Finding the strain along [1-100] under uniaxial stress that gives BN (P6_3/mmc) a wanted band gap

We look for the strain along [1-100] under uniaxial stress that brings the band gap of BN (P6_3/mmc) to 6.20 eV, allowing a deviation of 0.01 eV. The runs are mTASK calculations carried out in VASP. All structures had been relaxed with r2SCAN+rVV10 before the properties were calculated with a different method. Here the available settings are 0, +1.2, +2.4 and +3.6 %, and results exist for no others.

A first calculation at 0 % yields 6.29 eV. We started at one end of the available settings, and the value there is too high. Only the settings on the opposite side can help, so the next run uses +1.2 % and yields 6.20 eV. With this result inside the tolerance, the search is finished.